## The maximum zone-centre phonon frequency without LO shift of crystals that contain boron: locating a chosen value

One at a time, 12 crystals that contain boron are calculated with optB88-vdW in SIESTA until one shows a maximum zone-centre phonon frequency without LO shift of 928.44 cm⁻¹, within 30.00 cm⁻¹.

Listed below is the mean nearest-neighbour distance of each candidate, taken from earlier calculations.

```
candidate    structure  mean nearest-neighbour distance (Å)
BN                Fmm2                                1.461
GaBN2              R3m                                1.668
BAs        zinc blende                                2.106
GaBP2            P-4m2                                2.141
TaB2            P6/mmm                                2.011
BN            wurtzite                                1.573
AlAg2BS4           I-4                                2.164
BP                Fmm2                                1.883
InBN2              R3m                                1.725
GaBAsP             R3m                                2.128
B2PN             P-6m2                                1.704
BN               P-6m2                                1.459
```

Since earlier results for crystals that contain boron show a larger mean nearest-neighbour distance mostly going with a lower maximum zone-centre phonon frequency without LO shift, the candidates are chosen accordingly.

The first candidate is GaBP2, and its maximum zone-centre phonon frequency without LO shift comes out as 655.95 cm⁻¹. With the result below the target, BP is chosen for its smaller mean nearest-neighbour distance of 1.883 Å. It gives 945.98 cm⁻¹. Since this is within the tolerance of the target value, this crystal is the one that was looked for, found after two runs.